## Adjustment of the share of In replaced by Ga to reach a chosen lattice parameter c for In2AsP (Cm)

The aim here is to find the share of In replaced by Ga at which In2AsP (Cm) has a lattice parameter c of 9.37 Å, within 0.04 Å, using SCAN calculations in VASP 6.6.1. The workflow supports runs at the following settings only: 0, 16.7, 66.7, 83.3 and 100 %.

We start at 83.3 %, which gives 9.51 Å.

Since the value is too high and one run gives no sense of direction, 66.7 % is tried next. The result is 9.62 Å.

Since the result moved away from the target, 100 %, on the opposite side, is tried next and gives 9.37 Å.

At 100 % the result, 9.37 Å, lies within tolerance of the target of 9.37 Å, and the search ends after three runs.